# Screening films with (11-20) faces that contain selenium for a chosen electron affinity

This search covers 9 films with (11-20) faces that contain selenium. The target is an electron affinity of 3.380 eV, within 0.050 eV, and each candidate gets its own r2SCAN run in the unnamed code. The table lists the mean nearest-neighbour distance of each candidate from earlier calculations.

| candidate | crystal structure | film | mean nearest-neighbour distance (Å) |
|---|---|---|---|
| InHgPSe(11-20) | R3m | 10.5 Å | 2.525 |
| SnPbSe2(11-20) | R-3m | 17.3 Å | 2.815 |
| Cd5SeS4(11-20) | R3m | 8.5 Å | 2.498 |
| Zn2BeTeSe2(11-20) | P3m1 | 4.0 Å | 2.297 |
| Zn5Te4Se(11-20) | R3m | 6.4 Å | 2.540 |
| Zn4HgTe2Se3(11-20) | R3m | 8.3 Å | 2.487 |
| ZnInAsSe(11-20) | R3m | 4.2 Å | 2.441 |
| Hg2SeS(11-20) | P3m1 | 10.6 Å | 2.555 |
| Zn2BeSe2S(11-20) | P3m1 | 9.5 Å | 2.253 |

Earlier results show a trend for films with (11-20) faces that contain selenium. A larger mean nearest-neighbour distance usually comes with a larger electron affinity. We choose candidates with this in mind.

The first candidate is Zn2BeTeSe2(11-20). Its electron affinity comes out as 2.853 eV. That falls short. A larger mean nearest-neighbour distance should help, so we take ZnInAsSe(11-20) with 2.441 Å. It yields 3.392 eV. ZnInAsSe(11-20) meets the target with 3.392 eV. The search took two runs.